To find a crystal among 14 crystals of space group P2_1 with a maximum zone-centre phonon frequency without LO shift of 208.74 cm⁻¹, within 30.00 cm⁻¹, the candidates were calculated one by one with SevenNet-l3i5, using SevenNet. For all candidates, the mean atomic mass had already been established. It is listed below.

| candidate | mean atomic mass (u) |
|---|---|
| Ir2SiGe | 121 |
| CoPdGe2 | 78 |
| Al2NiRu | 53 |
| AlGaInN3 | 42 |
| ScNbO4 | 34 |
| FeCoSn2 | 88 |
| SnSiO4 | 35 |
| Cr2AlAs | 51 |
| Ru2BSb | 84 |
| WMoO6 | 47 |
| CoRuSi2 | 54 |
| YScAlN3 | 34 |
| Mn2SiGe | 53 |
| Ni4Si3Ge | 49 |

In selecting candidates, I relied on the trend found earlier for crystals of space group P2_1: those with a higher mean atomic mass mostly showed a lower maximum zone-centre phonon frequency without LO shift. The search began with WMoO6, which gave 945.72 cm⁻¹. As the result lay above the target, FeCoSn2 was taken next for its higher mean atomic mass of 88 u, and it gave 226.97 cm⁻¹. This crystal therefore matched the target of 208.74 cm⁻¹, and the search was complete after two runs.